Screening crystals that contain copper by effective electron mass

I searched 12 crystals that contain copper for an effective electron mass of 0.65 mₑ, allowing 0.03 mₑ. The calculations were made with PBEsol in the unnamed code, one candidate after another. For each candidate, the band gap has been calculated previously and is given in the following table.

```
candidate,band gap (eV)
ZnCuAgGeS4 (I-4),0.308
Y2InCu3O6 (C2/m),1.895
Ga2Cu2Te3S (C2),0.406
Cu2HgSiS4 (I-42m),0.498
CsCuMoS4 (F-43m),1.506
InCuO2 (R-3m),0.371
Al2Cu2S3O (Pm),0.685
CsY2CuS4 (Cmcm),0.938
MgCu2SiSe4 (I-42m),0.776
LuCuO2 (R-3m),2.448
Ga3InCu4O8 (P-3m1),0.575
GaCuS2 (I-42d),0.803
```

To choose the next candidate, I relied on earlier results for crystals that contain copper: those with a larger band gap mostly show a larger effective electron mass.

The first calculation, for Ga2Cu2Te3S, gave 0.06 mₑ. The result being too low, the next candidate was CsCuMoS4, which has a larger band gap (1.506 eV). It gave 1.08 mₑ. The last two results, taken on a straight line, point to a band gap of about 1.042 eV. With 0.938 eV, CsY2CuS4 comes nearest of the remaining candidates, and its result was 0.68 mₑ. That result identifies the crystal I was looking for, and no further candidates were examined.